I wanted to find the pressure at which the lattice parameter c of Mg2SiO4 (Pnma) reaches 4.7721 Å, within 0.0030 Å, using PET-OMat-S+D3(BJ) calculations in UPET 0.3.1. I can only run calculations at the following settings: 0, 2.5, 5 and 7.5 GPa.

At 2.5 GPa, the first result was 4.7504 Å.

The value so far is too low. Since pressure usually shortens the lattice parameters, I moved to 0 GPa, which gave 4.7709 Å.

The result lies within the tolerance of the target, so no further runs are needed.